Which biaxial strain in the (10-10) plane gives SrMg2CO (P3m1) a mean nearest-neighbour distance of 2.306 Å, within 0.001 Å? Calculations with SevenNet-0 in SevenNet settle this. We can run the calculations only at -2.4, -1.6, -0.8 and 0 %.

Starting at 0 %, we obtain 2.336 Å. The current value is too high. Physics tells us that stretching a crystal usually moves its atoms apart. On that basis we pick -0.8 % next and get 2.326 Å. A straight line through the last two runs reaches the target at about -2.40 %. The nearest available setting is -2.4 %, which gives 2.306 Å. This meets the target of 2.306 Å within the tolerance, which ends the search after three runs.